At what pressure is the lattice parameter a of SrLi4TeC (R3m) equal to 4.16 Å, within 0.01 Å? We settle this with rSCAN calculations in GPAW. Keep in mind that the runs are limited to 0, 3, 6 and 9 GPa.

A first run at 0 GPa comes out at 4.26 Å. The current value is too high. From physics, pressure usually shortens the lattice parameters, so the search moves on to 6 GPa. The result is 4.08 Å. A straight line through the last two runs reaches the target at about 3.3 GPa. The nearest available setting is 3 GPa, and it gives 4.16 Å. That meets the target, so we stop after three runs.

For reference, every run from this section is collected in the following table, from first to last.

| pressure (GPa) | a (Å) |
|---|---|
| 0 | 4.26 |
| 6 | 4.08 |
| 3 | 4.16 |